Goal: among 9 crystals that contain indium, find one with a band gap of 1.309 eV, within 0.100 eV. Band gap is calculated one candidate at a time with r2SCAN in the unnamed code. For each candidate, volume per atom is already known from earlier calculations:

\begin{tabular}{lr}
\hline
candidate & volume per atom (Å³) \\
\hline
In5Sb2As3 (Imm2) & 31.1 \\
Y3In2N5 (Immm) & 13.9 \\
GaInSiGeO7 (P1) & 11.4 \\
GaInAsP (Pmc2\_1) & 24.2 \\
In2MoO6 (P4\_2/mnm) & 12.3 \\
Al2InAs3 (Imm2) & 24.6 \\
In2Cu2TeSeS2 (P1) & 24.2 \\
InMo3Te3 (P6\_3/m) & 26.2 \\
NbInO4 (Cmmm) & 12.4 \\
\hline
\end{tabular}

Earlier results for crystals that contain indium show that a larger volume per atom mostly comes with a smaller band gap. This guides the choice of candidate. Starting with NbInO4, the band gap comes out as 2.531 eV. This is too high, so a crystal with a larger volume per atom comes next: In2Cu2TeSeS2, whose volume per atom is 24.2 Å³. It gives 0.000 eV. Result too low. Next candidate Y3In2N5, volume per atom 13.9 Å³, smaller than before. Result 1.259 eV. This crystal meets the target within tolerance. The search stops here.